The mean nearest-neighbour distance of 15 crystals that contain titanium is calculated one candidate at a time, with PET-MAD-S 1.6 in UPET, until one reaches 1.82 Å within 0.03 Å.

Each candidate is listed with its known mean atomic mass:

\begin{tabular}{lr}
\hline
candidate & mean atomic mass (u) \\
\hline
ZrHf2Ti2N5 (I4/mmm) & 61 \\
TiSnO4 (I-4m2) & 38 \\
HfTi2C3 (C2/m) & 52 \\
TiSi4SnC4 (P3m1) & 33 \\
Zr2TiNbN4 (Cmmm) & 47 \\
TiC (P6\_3mc) & 30 \\
HfTi3O8 (Immm) & 38 \\
Ti3Pb (P6\_3/mmc) & 88 \\
TiO2 (P1) & 27 \\
TiNbO4 (Cmmm) & 34 \\
TiS (NiAs type) & 40 \\
ZrHfTi2N4 (P2/m) & 53 \\
TiSi2O6 (C2) & 22 \\
TiNbAlC (P6\_3mc) & 45 \\
HfTiRu2O8 (P2/m) & 46 \\
\hline
\end{tabular}

Within crystals that contain titanium, earlier results show mean atomic mass and mean nearest-neighbour distance mostly rising together, a higher mean atomic mass with a larger mean nearest-neighbour distance. This guides the search.

The search starts with ZrHf2Ti2N5, which gives 2.19 Å. Too high. Next is a crystal with a lower mean atomic mass: TiS, at 40 u. It gives 2.48 Å. TiS gives a result further from the target, contrary to the rule of thumb. So more than mean atomic mass matters. As the value is above the target, TiSi2O6 is chosen next for its lower mean atomic mass of 22 u, and it gives 1.64 Å. Drawing a straight line through the two most recent results points to a mean atomic mass of roughly 26 u. Among the candidates left, TiO2 lies closest, at 27 u, and its calculation returned 1.81 Å. That is close enough to the target, and this crystal is the one looked for.